**Candidates for a given heat capacity at 300 K from crystals of the CsCl type**

The question is which of 11 crystals of the CsCl type has a heat capacity at 300 K of 23.1 J/(K·mol of atoms), within 0.1 J/(K·mol of atoms). The heat capacity at 300 K is calculated one candidate at a time with PET-OMAD-S in UPET. Earlier calculations provide one volume per atom per candidate. The table lists these values.

<table>
<tr><th>candidate</th><th>volume per atom (Å³)</th></tr>
<tr><td>MgRh</td><td>14.627</td></tr>
<tr><td>AlCo</td><td>11.238</td></tr>
<tr><td>LuZn</td><td>20.099</td></tr>
<tr><td>HfRu</td><td>16.487</td></tr>
<tr><td>ScPt</td><td>17.300</td></tr>
<tr><td>VMo</td><td>13.996</td></tr>
<tr><td>VCr</td><td>11.883</td></tr>
<tr><td>YIn</td><td>25.432</td></tr>
<tr><td>GaRh</td><td>13.335</td></tr>
<tr><td>AlOs</td><td>13.396</td></tr>
<tr><td>ReW</td><td>15.162</td></tr>
</table>

Within crystals of the CsCl type, the volumes per atom and heat capacities at 300 K from earlier results mostly rise together. A larger volume per atom thus points to a higher heat capacity at 300 K. This guides which candidate is tried next.

We start with AlCo. The calculation gives 21.7 J/(K·mol of atoms). The result falls short of the target. So we choose HfRu, whose volume per atom is larger at 16.487 Å³. Its result is 24.0 J/(K·mol of atoms). From a linear estimate through the last two points, the target lies at a volume per atom of about 14.433 Å³. MgRh, at 14.627 Å³, comes closest and returns 23.2 J/(K·mol of atoms). MgRh meets the target with 23.2 J/(K·mol of atoms). The search took three runs.